Finding the strain along [0001] under uniaxial stress at which Fe3Co2Pd2 (R3m) reaches a target volume per atom

For Fe3Co2Pd2 (R3m), the strain along [0001] under uniaxial stress is sought at which the volume per atom comes to 11.646 Å³, with a tolerance of 0.005 Å³. Each run is an LDA calculation in VASP. Calculations are available only at -3.6, -2.4, -1.2 and 0 %.

At 0 %, the starting point, the value is 11.726 Å³.

So far the value is too high. It is known that stretching a crystal usually gives it more volume. The next run accordingly used -2.4 % and obtained 11.649 Å³.

The result is close enough to 11.646 Å³ to lie within the tolerance, so the search stops here.